## Step by step: reaching a chosen mean nearest-neighbour distance in SiGe2Sn (P3m1) by changing the biaxial strain in the (0001) plane

We want to find the biaxial strain in the (0001) plane at which SiGe2Sn (P3m1) has a mean nearest-neighbour distance of 2.461 Å, allowing 0.001 Å either way. Each run is a calculation with PBEsol in Quantum ESPRESSO. Runs are available at -1.5, -0.75, 0, +0.75 and +1.5 % and at no other settings.

A first calculation at 0 % yields 2.476 Å.
Our current value is too high. Because stretching a crystal usually moves its atoms apart, the next run uses −1.5 %, and the result is 2.462 Å.
This result is close enough to the target, so the search stops after two runs.